Screening films with (110) faces for a target ionisation energy

This brief searches 9 films with (110) faces for an ionisation energy of 6.036 eV within 0.070 eV. Candidates are calculated one by one with PBEsol in GPAW 26.7.0.

For each candidate, the mean nearest-neighbour distance from earlier calculations is as follows.

```
candidate     crystal structure    film  mean nearest-neighbour distance (Å)
CdS(110)            zinc blende  12.5 Å                               2.4777
HgTe(110)           zinc blende   9.2 Å                               2.7637
CsCl(110)             CsCl type   5.7 Å                               3.4284
SnSiO4(110)              C222_1  15.3 Å                               1.6976
ZnGeP2(110)               I-42d   3.8 Å                               2.2599
Rb2IBr(110)              P4/mmm  17.7 Å                               3.4779
ZnO(110)            zinc blende   6.5 Å                               1.8993
GaCuSe2(110)              I-42d   4.0 Å                               2.3491
CaSO4(110)                F-43m  12.0 Å                               1.6098
```

Among films with (110) faces, a larger mean nearest-neighbour distance has mostly gone with a lower ionisation energy in earlier results. The choice follows this. The search starts with GaCuSe2(110), which gives 5.611 eV. Below target. Next is ZnO(110), whose mean nearest-neighbour distance is smaller, at 1.8993 Å. It returns 6.026 eV. This crystal is the one sought, and the search ends.